One candidate at a time, MACE-MPA-0 calculations in MACE 0.3.16 give the density of 13 crystals of three elements, until one reaches 3.144 g/cm³ within 0.100 g/cm³. For all candidates, the mean atomic mass is known beforehand:

| candidate | mean atomic mass (u) |
|---|---|
| Si4Ge7Sn3 (R3m) | 69.78 |
| Ti2NbO6 (C222) | 31.63 |
| NaBiSe2 (R-3m) | 97.48 |
| Al2Si2O7 (C2/c) | 20.19 |
| Sc2AlSi2 (Immm) | 34.61 |
| K2ZnO2 (Immm) | 35.11 |
| MnRu2Sn (Heusler) | 93.95 |
| GaInN2 (Pmn2_1) | 53.14 |
| Ag2GeS3 (Cmc2_1) | 64.09 |
| Cd4HgS5 (I-4m2) | 81.05 |
| ZrHfO4 (I-4m2) | 55.62 |
| Mg2ZnO3 (P-6m2) | 27.00 |
| K4HgP2 (R-3m) | 59.85 |

Among crystals of three elements, a higher mean atomic mass mostly goes with a higher density, according to earlier results. This guides the choice of candidates.

1. For Mg2ZnO3, the first candidate, the result is 3.918 g/cm³.
2. To lower the result, the search moves to a lower mean atomic mass, choosing Al2Si2O7 (20.19 u). Its result is 3.081 g/cm³.

With this value inside the tolerance, the crystal is the one sought, and the workflow finishes after two runs.